So we have 9 crystals of three elements to pick from. Target volume per atom: 9.7 Å³, tolerance 0.5 Å³. Calculations are PET-MAD-S 1.6 in UPET 0.3.1, one crystal at a time.

The table lists the mean atomic mass for each candidate. We have those numbers already.

| candidate | structure | mean atomic mass (u) |
|---|---|---|
| LaRu2Si2 | I4/mmm | 79 |
| BaGe6N8 | Imm2 | 46 |
| Al2PtIr | Heusler | 110 |
| Cd2HgF6 | Immm | 60 |
| Ge6TeSe5 | C2/m | 80 |
| ZrBrCl | P4/nmm | 69 |
| TaCu2W | Heusler | 123 |
| MgSiO3 | C2/m | 20 |
| AlBiO3 | cubic perovskite | 57 |

Earlier results for crystals of three elements show a pattern. Those with a higher mean atomic mass mostly have a larger volume per atom. We use that to pick the next candidate. We start with ZrBrCl. Its volume per atom comes out at 22.9 Å³. That's above the target. We go for a lower mean atomic mass: MgSiO3, with 20 u. Result: 10.0 Å³. That matches 9.7 Å³. This is the one. It took two runs.